Goal: find the strain along [0001] under uniaxial stress that brings the density of CaZn2P2 (P-3m1) to 4.224 g/cm³ within 0.004 g/cm³, using PBEsol calculations in VASP 6.6.1. Runs are available only at -3, -2, -1 and 0 %.

A first calculation at 0 % yields 4.171 g/cm³.

Status: the value is too low. From physics, stretching a crystal usually lowers its density. I therefore ran -2 % next, which returned 4.225 g/cm³.

This value is acceptable, and I stopped the search.